At which pressure does the mean nearest-neighbour distance of Li2InSn (Heusler) reach 2.825 Å, within 0.007 Å? Calculations with LDA in SIESTA 5.4.2 answer this. Calculations can be done for 0, 2, 4, 6 and 8 GPa and for no other setting.

We start at 0 GPa. The result is 2.878 Å. The value so far is too high. We know that pressure usually brings the atoms closer together. This points to 4 GPa as the next setting. It gives 2.807 Å. The target is bracketed by the runs at 0 GPa and 4 GPa. We run at 2 GPa in between and get 2.840 Å. No setting meets the target. The results for the neighbours 2 GPa and 4 GPa bracket 2.825 Å, but both miss the tolerance. The nearest is 2 GPa, at 2.840 Å. Linear interpolation puts the target near 2.9 GPa.